The question is at which pressure the effective electron mass of ZnTe (wurtzite) reaches 0.184 mₑ, within 0.005 mₑ. Calculations with PBEsol+D3(BJ)+SOC in GPAW answer it. Relaxation of the structures was done separately, with PBEsol. Runs are available only at the following settings: 0, 1.5, 3 and 6 GPa.

The first run, at 0 GPa, gives 0.077 mₑ.

The first setting tried was the outermost one available. The value it produced was too low. Only one direction is left open. The next run uses 3 GPa and returns 0.090 mₑ.

The value moved toward the target without reaching it. The next setting is 6 GPa. It yields 0.186 mₑ.

This value counts as a match for the target of 0.184 mₑ. The search ends here.